At which pressure does the transverse speed of sound of MgO (rock salt) come to 6.12 km/s, within 0.01 km/s? This is determined here by calculations with PBEsol, carried out in VASP. Runs can be performed at 0, 1.5, 3 and 4.5 GPa, and at no settings in between.

A first calculation at 3 GPa returns 6.07 km/s. As the result is too low and the direction of change is not yet known, we try 0 GPa next and obtain 5.96 km/s. A straight line through the last two runs reaches the target at about 4.4 GPa. The nearest available setting is 4.5 GPa, which gives 6.12 km/s. The value is close enough to the target, and the search ends after three runs.